## Solution: choosing the share of Cs replaced by K that gives CsCl (CsCl type) its wanted electronic permittivity

Problem: at which share of Cs replaced by K does the electronic permittivity of CsCl (CsCl type) reach 3.15, within 0.02? Calculations with LDA in VASP answer this. Results can be obtained for 0, 25, 50, 75 and 100 %, and for no other settings.

At 75 %, the first run gives 2.91. Since the value is too low and a single run gives no direction, a second run follows at 50 %, with 2.98.

Not far enough yet, so the search continues past the last setting to 0 %, with 3.16. This is within the tolerance, so the search ends here.